# Mean nearest-neighbour distance of AlN (zinc blende) as a function of thickness of a film with (110) faces

We want the thickness of a film with (110) faces at which AlN (zinc blende) has a mean nearest-neighbour distance of 1.870 Å, to within 0.002 Å. The runs below use PET-OMAD-S in UPET. For this question, the choice is limited to 4.6, 9.3, 13.9 and 18.6 Å, since those are the only settings at which runs are possible.

Run 1 is at 4.6 Å and yields 1.825 Å. Starting from an extreme setting, the first result was too low. Settings on that side are exhausted by definition, so we move inward to 13.9 Å. The result there is 1.864 Å.

We moved toward the target but did not reach it, so we continue to 18.6 Å. The result is 1.871 Å. This is acceptably close to the target of 1.870 Å, so the search is complete.